## Looking for the pressure that gives La2CoNi (R3m) the wanted lattice parameter c

Task: tune the pressure until La2CoNi (R3m) has a lattice parameter c of 19.909 Å, within 0.100 Å. All runs are rev-vdW-DF2 in CP2K. The available settings are limited to 0, 2, 4 and 6 GPa, and the answer must be sought among these.

Starting point 0 GPa, result 21.908 Å. 2 GPa is the next setting to try, since the current value is too high and pressure usually shortens the lattice parameters. It comes out at 21.108 Å. Right direction, not far enough yet. Next is 4 GPa: 20.428 Å. A straight line through the last two runs hits the target at about 5.5 GPa. The nearest available setting is 6 GPa, which gives 19.874 Å. This falls within the tolerance of the target, and the search ends after four runs.

To keep track, the runs just described are listed here in the order they were made.

```
pressure (GPa)   c (Å)
0               21.908
2               21.108
4               20.428
6               19.874
```